Screening crystals with the zinc-blende structure for a given mean nearest-neighbour distance

We look for a mean nearest-neighbour distance of 2.70 Å, within 0.02 Å, among 10 crystals with the zinc-blende structure. Each candidate is calculated in turn with PBEsol in VASP 6.6.1. The table below gives the known mean atomic mass of each candidate.

```
candidate  mean atomic mass (u)
ZrAs                         83
TaN                          97
TlAs                        140
NbN                          53
CrSb                         87
ZnTe                         96
VN                           32
PdO                          61
LiC                           9
CrGe                         62
```

The choice is guided by a trend seen earlier for crystals with the zinc-blende structure. Those with a higher mean atomic mass mostly show a larger mean nearest-neighbour distance.

The search begins with ZnTe, whose mean nearest-neighbour distance is 2.63 Å. The value falls short, so the next choice is TaN, with a higher mean atomic mass of 97 u. It comes out at 2.04 Å. For TaN the value went the wrong way. This shows that mean atomic mass is only a rough guide, and the search continues. Since the value lies below the target, we take TlAs, whose mean atomic mass is higher at 140 u. Its result is 2.70 Å. Since this lies within the tolerance, the search ends with this crystal.